This part of the work searches over strain along [1-100] under uniaxial stress for Hf3Nb2N5 (R-3m) until its density matches 11.774 g/cm³ to within 0.005 g/cm³, using r2SCAN calculations in VASP. For now, the set of settings we can run is limited to -1, -0.5, 0, +0.5 and +1 %.

Starting from +1 %, we get 11.702 g/cm³. So far the result is too low. Since stretching a crystal usually lowers its density, we moved to 0 % next, and that gave 11.750 g/cm³.

The linear estimate from the two most recent runs is about -0.50 %, so we went to the nearest available setting, -0.5 %. That gives 11.774 g/cm³. This is close enough to the target of 11.774 g/cm³, and we stop after three runs.